We searched 17 crystals that contain vanadium for a density of 10.42 g/cm³ within 0.20 g/cm³, running CHGNet 0.3.0 in the chgnet package on one candidate at a time. Below is the mean atomic mass of each candidate, which was known before the search.

| candidate | mean atomic mass (u) |
|---|---|
| VGaO4 (Cmmm) | 30.8 |
| CaVO3 (cubic perovskite) | 27.8 |
| HfVSe4 (P4/mmm) | 90.9 |
| V3Ir (Pm-3n) | 86.3 |
| HfTi2VO8 (Cmmm) | 37.8 |
| V2FeRu (P4/mmm) | 64.7 |
| Ba2VNiO6 (P4/mmm) | 48.0 |
| TiVO3 (R3c) | 29.4 |
| Ti3VO8 (C222) | 26.9 |
| Ba2VSbO6 (P4/mmm) | 54.3 |
| Li8VO6 (R-3) | 13.5 |
| VGe3 (Pm-3n) | 67.2 |
| TiVO4 (Imm2) | 27.1 |
| VS (Pnma) | 41.5 |
| SrCaScVO6 (I-4) | 32.0 |
| VF2 (rutile) | 29.6 |
| VInO3 (R32) | 42.8 |

The choice was guided by earlier results for crystals that contain vanadium: a higher mean atomic mass mostly went with a higher density.

For the first candidate, SrCaScVO6, the density came out as 4.34 g/cm³. Too low: the next choice was V3Ir, whose mean atomic mass was higher at 86.3 u. The result was 10.47 g/cm³. This was the crystal the search had been looking for, found after two runs.